A series of PBE calculations with the unnamed code was used to identify the share of In replaced by Sc at which the formation energy of In2O3 (R-3c) comes to -1.5471 eV/atom, within 0.1000 eV/atom. Calculations are available only at the following settings: 0, 25, 50, 75 and 100 %.

The first run, at 50 %, gives -2.4958 eV/atom.

The result is too low. Because one run does not reveal the trend, a further calculation at 100 % was carried out, giving -3.5065 eV/atom.

A linear estimate from the last two results places the target near 3 %. At the closest available setting, 0 %, we obtain -1.5262 eV/atom.

With the target of -1.5471 eV/atom reproduced within the tolerance, the search is complete.

The complete set of runs is given in the following table, ordered as they were performed.

| share replaced (%) | formation energy (eV/atom) |
|---|---|
| 50 | -2.4958 |
| 100 | -3.5065 |
| 0 | -1.5262 |